To settle which pressure yields a Fermi velocity of 5.340 ×10⁵ m/s for ZrTiSi2 (Pmmm), within 0.040 ×10⁵ m/s, a series of r2SCAN calculations was run in VASP. Runs are available at 0, 4, 8, 12 and 16 GPa and at no other settings.

Starting at 16 GPa, the calculation returns 5.841 ×10⁵ m/s. The search began at the edge of the range, where the result turned out too high. That narrowed the options to settings on one side only, and the following run, with 12 GPa, gives 5.740 ×10⁵ m/s. Fitting a straight line to the last two points puts the target near -3.8 GPa. At 0 GPa, the nearest setting available, the result is 4.953 ×10⁵ m/s.

The target lies between the results at 0 GPa and 12 GPa, so the next run is made at 8 GPa, which falls between the two. It gives 5.585 ×10⁵ m/s. On a linear estimate, the target lies at about 4.9 GPa. The nearest setting that can be used is 4 GPa, and it gives 5.362 ×10⁵ m/s. The run at 4 GPa gives 5.362 ×10⁵ m/s, close enough to 5.340 ×10⁵ m/s. The search is complete.